Among 10 antimony-doped crystals that contain sulfur, one with a maximum gap near the Fermi level of 1.0 eV to within 0.1 eV was sought. Candidates were calculated one at a time with r2SCAN in VASP 6.6.1. For reference, the table below lists the change in volume per atom of all candidates, taken from earlier calculations.

```
candidate	crystal structure	defect	change in volume (%)
Li2GePbS4	I-42m	Sb-doped, cell of 32 atoms	2.488
Mg2SeS	R3m	Sb-doped, cell of 28 atoms	2.412
HfSn3S8	R-3m	Sb-doped, cell of 24 atoms	0.498
MgPb2SeS2	Immm	Sb-doped, cell of 30 atoms	1.375
MnS	R-3m	Sb-doped, cell of 28 atoms	2.552
BaAg2SnS4	I222	Sb-doped, cell of 32 atoms	0.530
Ag3PS4	Pmn2_1	Sb-doped, cell of 32 atoms	1.420
Cd3HgSe2S2	Pmm2	Sb-doped, cell of 32 atoms	1.892
Cd3Hg2SeS4	I-4m2	Sb-doped, cell of 30 atoms	2.055
TiSn3S8	R-3m	Sb-doped, cell of 24 atoms	0.297
```

For antimony-doped crystals that contain sulfur, earlier results indicate that the maximum gap near the Fermi level is mostly larger where the change in volume per atom is larger. This relation was used to choose candidates.

Calculation starts with Sb-doped BaAg2SnS4, which gives 0.7 eV. Since the value falls short, a candidate with a larger change in volume per atom comes next. That is Sb-doped MgPb2SeS2 (1.375 %), which gives 0.5 eV. With Sb-doped MgPb2SeS2, the result departs from the target instead of approaching it, so the change in volume per atom cannot be the only factor. Since the value falls short, a candidate with a larger change in volume per atom comes next. That is Sb-doped MnS (2.552 %), which gives 1.0 eV. With 1.0 eV, Sb-doped MnS meets the target after three runs.